**A target volume per atom among crystals of two elements**

Among 13 crystals of two elements I want to find one with a volume per atom of 12.00 Å³, within 0.80 Å³. The volume per atom is computed with RPBE in VASP 6.6.1 for one candidate after another.

For every candidate the mean atomic mass is known in advance, as the following table shows.

| candidate | mean atomic mass (u) |
|---|---|
| SnBi (rock salt) | 163.8 |
| VW2 (Fmmm) | 139.5 |
| TaW3 (Fm-3m) | 183.1 |
| TiB2 (P6/mmm) | 23.2 |
| SiC (P6_3mc) | 20.0 |
| TaSi (rock salt) | 104.5 |
| YAl3 (P6_3/mmc) | 42.5 |
| FeSi (P6_3/mmc) | 42.0 |
| InAs (zinc blende) | 94.9 |
| ReO3 (P6_322) | 58.6 |
| CoSi (CsCl type) | 43.5 |
| SnC (zinc blende) | 65.4 |
| PbS (rock salt) | 119.6 |

I rely on a pattern seen earlier for crystals of two elements: those with a higher mean atomic mass mostly show a larger volume per atom. I start with CoSi, whose volume per atom comes out at 11.00 Å³. That is too low, so I turn to a crystal with a higher mean atomic mass: ReO3, at 58.6 u. It gives 12.02 Å³. That is within the tolerance, so this is the crystal I was looking for.